Matching a wanted ionisation energy among films that contain tellurium

Which of 12 films that contain tellurium has an ionisation energy of 4.95 eV, within 0.03 eV? We calculate the ionisation energy for one candidate at a time, with PBEsol in GPAW. The crystal structures were relaxed beforehand with a different method, r2SCAN.

The band gap of every candidate is already known from earlier calculations. Here they are.

```
candidate,crystal structure,film,band gap (eV)
Hg3TeS2(11-20),P3m1,6.6 Å,0.8
Cd2TeSe(11-20),P3m1,6.7 Å,1.7
Cd4TeSeS2(010),Cm,10.7 Å,1.4
Hg2TeS(11-20),R3m,6.6 Å,0.8
Pb2TeS(11-20),R-3m,8.9 Å,1.1
ZnHgTeSe(11-20),P3m1,8.6 Å,1.1
Cd3TeSeS(100),Imm2,8.7 Å,1.2
GeSnTeSe(11-20),R3m,6.3 Å,0.7
BeCd4Te3Se2(010),Cm,4.3 Å,2.3
Pb4TeSe2S(001),C2/m,21.3 Å,0.6
MgTe(110),rock salt,8.4 Å,0.9
ZnTe(110),zinc blende,8.7 Å,1.9
```

The choice follows a trend seen in earlier results for films that contain tellurium. In these crystals, the ionisation energy mostly rises with the band gap. A larger band gap usually means a higher ionisation energy.

1. First up is BeCd4Te3Se2(010), with an ionisation energy of 5.64 eV.
2. That is too high. So the next crystal should have a smaller band gap. We pick Cd3TeSeS(100), with 1.2 eV. It gives 5.48 eV.
3. The result is above the target. We turn to a crystal with a smaller band gap: Pb4TeSe2S(001), at 0.6 eV. Its result is 4.91 eV.
4. A linear estimate puts the ideal band gap at about 0.6 eV. Among those left, GeSnTeSe(11-20) is nearest with 0.7 eV. It gives 4.78 eV.
5. The rule of thumb fails for GeSnTeSe(11-20). Its result lies further off. Clearly the band gap is not the only factor, so the search goes on. To bring the value up, we need a larger band gap. MgTe(110) has 0.9 eV and gives 4.96 eV.

This crystal is the one that was sought, and the search stops.